### A target minimum direct gap among crystals that contain magnesium

We search 12 crystals that contain magnesium for a minimum direct gap of 1.1 eV within 0.1 eV, calculating each candidate separately with MS2 in VASP 6.6.1. All structures use geometries that r2SCAN relaxed beforehand. The following table gives the known mean atomic mass for all candidates.

\begin{tabular}{lrr}
\hline
candidate & structure & mean atomic mass (u) \\
\hline
MgZnTe2 & R3m & 86.22 \\
Mg2GeSnO6 & R3 & 33.59 \\
MgO & wurtzite & 20.15 \\
MgCd6Te6Se & Cm & 110.24 \\
MgAl2Se4 & I-42m & 56.31 \\
Mg2CdSe2S & Cmc2\_1 & 58.50 \\
Mg2SeS & P3m1 & 39.91 \\
MgZnS2 & Cm & 38.45 \\
Mg4Te3Se & P-4m2 & 69.87 \\
Mg2ZnSe2S & Cmc2\_1 & 50.67 \\
Mg2GeSnSe6 & R3 & 71.38 \\
MgCdSeS & P3m1 & 61.94 \\
\hline
\end{tabular}

Among crystals that contain magnesium, a higher mean atomic mass mostly goes with a smaller minimum direct gap, according to earlier results. The search uses this to pick candidates.

The first candidate is Mg4Te3Se, with a minimum direct gap of 2.8 eV. The result exceeds the target. We pick MgCd6Te6Se, with a higher mean atomic mass of 110.24 u, and obtain 1.1 eV. With this result inside the tolerance, the search is complete.